Goal of this workflow: among 9 crystals of space group P2/c, find one whose maximum zone-centre phonon frequency without LO shift is within 30.0 cm⁻¹ of 237.5 cm⁻¹. The candidates are calculated one at a time in UPET 0.3.1 at the PET-MAD-S 1.6 level. The table below lists the volume per atom of each candidate, taken from earlier calculations.

```
candidate	volume per atom (Å³)
KSbSe2	33.2
ZrHfO4	14.2
AlAgTe2O8	11.7
ZrSiO4	11.2
MgWS4	20.2
AlAgMo2O8	11.4
ZrTiO4	12.9
CsSbSe2	40.0
PdSn2Pb2	26.2
```

In earlier results for crystals of space group P2/c, the maximum zone-centre phonon frequency without LO shift was mostly lower where the volume per atom was larger. We use that to pick the next candidate.

First up is ZrHfO4. The calculation gives a maximum zone-centre phonon frequency without LO shift of 783.3 cm⁻¹.

Too high, so we pick a candidate with a larger volume per atom. KSbSe2 has 33.2 Å³ and gives 219.3 cm⁻¹.

Since the value is within the tolerance, this is the crystal the search was meant to find.